Which of 13 films that contain titanium has a density of states near the Fermi level of 0.543 states/eV per atom, within 0.020 states/eV per atom? To find out, I calculated the density of states near the Fermi level for one candidate at a time. I used PBE in Quantum ESPRESSO. We begin with known values. The following table gives the mean nearest-neighbour distance of each candidate from earlier calculations.

```
candidate          crystal structure                     film  mean nearest-neighbour distance (Å)
ZrTiSi4(110)                    F222                    6.4 Å                                 2.51
Hf2TiN3(001)                    Immm                    4.7 Å                                 2.17
Ti3Nb3Se2O10(100)                  –  10 Å, Se at the surface                                 2.04
MgTiCu2(110)                  P4/mmm                    6.6 Å                                 2.60
Ti2CrN3(110)                  I4/mmm                    4.2 Å                                 2.04
TiNbB2(100)                   Pmn2_1                    4.6 Å                                 2.04
TiCo(110)                  CsCl type                    6.3 Å                                 2.50
TiMo(100)                       Cmmm                    6.3 Å                                 2.58
TiTaO4(010)                     Cmmm                   10.2 Å                                 1.97
ZrTiNbN3(010)                   Imm2                    6.6 Å                                 2.13
Zr3Ti2N5(100)                   C2/m                   10.6 Å                                 2.12
TiAu3(100)                    I4/mmm                    8.5 Å                                 2.78
ZrHfTi2N4(11-20)                R-3m                    7.8 Å                                 2.07
```

The choice of candidate follows earlier results. For films that contain titanium, the mean nearest-neighbour distance and the density of states near the Fermi level mostly rise together.

The first crystal to be calculated is Ti3Nb3Se2O10(100). It gives 0.495 states/eV per atom. This is too low. The next choice is ZrHfTi2N4(11-20), which has a larger mean nearest-neighbour distance of 2.07 Å. Its result is 0.545 states/eV per atom. The result lies within the tolerance. This crystal is the answer, found after two runs.